This search looks for the biaxial strain in the (100) plane at which the band gap of Mg2ZnO3 (I4/mmm) equals 2.466 eV within 0.010 eV. Each run is a PBEsol calculation in FLEUR MaX-R8.1. Only the following settings can be used for a run: -1, -0.5, 0, +0.5 and +1 %.

The run at 0 % comes first and gives 2.369 eV. That is too low, and one run does not tell me which way to go, so I make a second run at +1 %. It gives 2.247 eV. Drawing a straight line through the last two points, I expect the target at about -0.80 %. The run at -1 %, the nearest setting, gives 2.466 eV. With that, the target is met and no further runs are needed.